A value of the strain along [001] under uniaxial stress is looked for at which the density of YSc2InN4 (I-4m2) lies within 0.004 g/cm³ of 5.742 g/cm³. The calculations are done in MACE with MACE-MPA-0. Runs are restricted to a fixed set of settings, namely -3, -2, -1 and 0 %.

The first run is made at 0 %, and a value of 5.712 g/cm³ is obtained.

A value that is too low has been obtained. As stretching a crystal usually lowers its density, the next run is made at -1 %. This run yields 5.741 g/cm³. The target is therefore met within the tolerance, and the search ends here after two runs.